At what strain along [110] under uniaxial stress does the volume per atom of AlPt3 (Cu3Au type) reach 14.57 Å³, within 0.01 Å³? To be settled by PBEsol calculations in Quantum ESPRESSO 7.5. Only -1.5, 0, +1.5 and +3 % can be run, and nothing else is available.

Began at 0 % and got 14.49 Å³. +1.5 % next, because the value is too low and stretching a crystal usually gives it more volume. Result: 14.57 Å³. This is close enough to 14.57 Å³, so the search ends here, after two runs.